The thickness of a hydrogen-capped film with (311) faces at which the ionisation energy of Si (diamond) comes to 5.700 eV, within 0.030 eV, is sought. Calculations were performed with HSE06 in VASP 6.6.1. No settings other than 6.6, 9.8, 13.1 and 16.4 Å were considered in the calculations.

A first run is made at 13.1 Å. It gives 5.250 eV.

The value is too low. Since one run does not show which way to go, a second run is made at 6.6 Å. It gives 5.686 eV.

The deviation from the target is within the tolerance. The search was therefore closed.